# Determination of the pressure that yields a target mean nearest-neighbour distance in TiTaW2N4 (P3m1)

This section determines the pressure at which the mean nearest-neighbour distance of TiTaW2N4 (P3m1) equals 1.9483 Å to within 0.0006 Å, using PET-OMAD-S calculations in UPET. The available runs are restricted to 0, 1.5, 3, 4.5 and 6 GPa, and no intermediate settings can be computed.

At 6 GPa, the first calculation yields 1.9364 Å. The current value is too low. It is known that pressure usually brings the atoms closer together. The search therefore moves to 3 GPa, which yields 1.9424 Å. Linear estimation from the last two results places the target near 0.0 GPa. The closest setting available is 0 GPa, where the value is 1.9485 Å. Since this is within the tolerance, the search terminates here, having required three runs.